Matching a set ionisation energy within films with (010) faces

One candidate at a time, the ionisation energy of 10 films with (010) faces is calculated with PBEsol in VASP 6.6.1 until one comes to 5.417 eV, within 0.100 eV. Earlier calculations give the mean nearest-neighbour distance of each candidate:

```
candidate        crystal structure    film  mean nearest-neighbour distance (Å)
MgZn2O3(010)                  Imm2   9.7 Å                               1.9228
NaBiS2(010)                   Fdd2   8.7 Å                               2.6715
TiSiO4(010)                   Cmmm   9.4 Å                               1.8207
Al2CdSnSb4(010)                 Cm  11.2 Å                               2.6924
Sc2S3(010)                    C2/m  21.9 Å                               2.5109
Li2FeCoO4(010)                C2/m   5.6 Å                               1.9041
CuAgS(010)                    Pnma   4.0 Å                               2.2192
NbGaO4(010)                   Cmmm  10.0 Å                               1.9489
AlGaS3(010)                     Cc  12.8 Å                               2.2297
KLaC2O6(010)                    Cm   5.2 Å                               1.5255
```

For films with (010) faces, previous results link a larger mean nearest-neighbour distance to a lower ionisation energy in most cases, which informs the next choice. Starting with AlGaS3(010) gives an ionisation energy of 6.438 eV. This is too high, so the next candidate has a larger mean nearest-neighbour distance: NaBiS2(010), with 2.6715 Å. It gives 4.823 eV. From the last two points, a linear estimate points to a mean nearest-neighbour distance of roughly 2.5090 Å. Sc2S3(010), with 2.5109 Å, is the nearest candidate left. Its result is 5.388 eV. This is the crystal sought, and the search ends.